# Screening crystals of space group Fd-3m for a target refractive index

Using PBE in VASP 6.6.1, we calculate the refractive index of 10 crystals of space group Fd-3m one by one until one reaches 2.11 within 0.04.

Each candidate already has a calculated band gap, shown in the table.

| candidate | band gap (eV) |
|---|---|
| CsAlO2 | 4.27 |
| CO2 | 3.75 |
| CsAlS2 | 1.76 |
| GeO2 | 2.58 |
| TiO2 | 3.23 |
| Ta2Zn2O7 | 1.62 |
| SiO2 | 5.37 |
| Y2Zr2O7 | 2.88 |
| Sr2Ta2O7 | 1.64 |
| Sc2Ti2O7 | 2.32 |

The choice follows a trend in earlier results for crystals of space group Fd-3m: a larger band gap usually comes with a lower refractive index.

The search starts with TiO2 and yields 1.80. Too low. The next candidate, Sc2Ti2O7, has a smaller band gap (2.32 eV) and yields 2.57. A linear estimate from the last two results suggests a band gap of about 2.86 eV. Among those left, Y2Zr2O7 is nearest, at 2.88 eV. Its result is 2.18. After three runs, the search ends without a match. The results so far and the search rule place the band gap of the wanted crystal between 2.88 eV and 3.23 eV, yet none of the untried candidates falls in that range. The closest result belongs to Y2Zr2O7, at 2.18.